**Finding the biaxial strain in the (100) plane that gives TiSi2O6 (C2) the wanted maximum zone-centre phonon frequency without LO shift**

For TiSi2O6 (C2), I'm looking for the biaxial strain in the (100) plane that gives a maximum zone-centre phonon frequency without LO shift of 1105 cm⁻¹ ± 1 cm⁻¹, using PBEsol in the unnamed code. For this check, the available settings are -1, 0, +1 and +2 %, so the answer has to come from one of those.

Starting point +1 %, result 1095 cm⁻¹. Below target. To see which way to go, the next run is at −1 %, with 1078 cm⁻¹. The last two runs, joined by a straight line, hit the target at roughly +2.2 %. +2 % is the nearest setting I can use, and it gives 1104 cm⁻¹. Good enough. The search ends here, after three runs in total.